In this exercise I search 14 films with (11-20) faces for an electron affinity of 3.6 eV, within 0.1 eV, calculating one candidate at a time with optB88-vdW in CP2K 2026.2. For each candidate, the band gap is known from earlier work, and I collect the values in the following table.

| candidate | crystal structure | film | band gap (eV) |
|---|---|---|---|
| SnPbSe2(11-20) | R-3m | 4.3 Å | 1.31 |
| Li2ClF(11-20) | P3m1 | 7.1 Å | 5.48 |
| RbLaS2(11-20) | R-3m | 8.5 Å | 2.37 |
| AlInSbN(11-20) | P3m1 | 3.9 Å | 1.38 |
| Hf2CN4(11-20) | P-3m1 | 5.3 Å | 1.59 |
| ZnCdTeSe(11-20) | R3m | 6.4 Å | 1.46 |
| AlGaAsN(11-20) | P3m1 | 5.4 Å | 0.42 |
| Y6Sc3Al3S4O14(11-20) | – | 8 Å, S at the surface | 2.96 |
| Y2ScAlO6(11-20) | – | 8 Å, O at the surface | 3.65 |
| CdTe(11-20) | wurtzite | 13.8 Å | 1.25 |
| ZnSiN2(11-20) | P3m1 | 6.1 Å | 1.26 |
| Si2GeC(11-20) | P6_3mc | 6.9 Å | 0.50 |
| InAlSb2(11-20) | P3m1 | 6.7 Å | 0.60 |
| Y6Sc3Al3Se4O14(11-20) | – | 8 Å, Se at the surface | 2.35 |

For films with (11-20) faces, a larger band gap has mostly gone with a smaller electron affinity in earlier results, and this guides my choice.

I start with Y2ScAlO6(11-20). The calculation gives 2.8 eV.

This is too low, so I take a crystal with a smaller band gap next: RbLaS2(11-20), whose band gap is 2.37 eV. It gives 2.0 eV.

This does not follow the rule of thumb: the result for RbLaS2(11-20) is further from the target. So band gap is not everything, and the search goes on. Since the value is too low, I move to AlGaAsN(11-20), whose band gap is smaller at 0.42 eV. The result is 4.9 eV.

I draw a straight line through the last two points and read off a band gap of about 1.29 eV. Among those left, SnPbSe2(11-20) (1.31 eV) is nearest, and I get 3.5 eV.

This is the crystal I was looking for, so the search ends after four runs.